Using PBEsol in VASP, I searched for the biaxial strain in the (001) plane at which BaPd2TeC (P4mm) has a density of 8.091 g/cm³, within 0.010 g/cm³. My runs can be set up at -3, -2, -1 and 0 % and nowhere else.

A first calculation at 0 % gives 7.898 g/cm³. The current value is too low. From physics, stretching a crystal usually lowers its density. The next setting is therefore -2 %, and there the value is 8.028 g/cm³. Drawing a straight line through the last two points puts the target at about -3.0 %. At -3 %, the closest available setting, the result is 8.098 g/cm³. The result meets the target of 8.091 g/cm³ within the tolerance, so the search ends after three runs.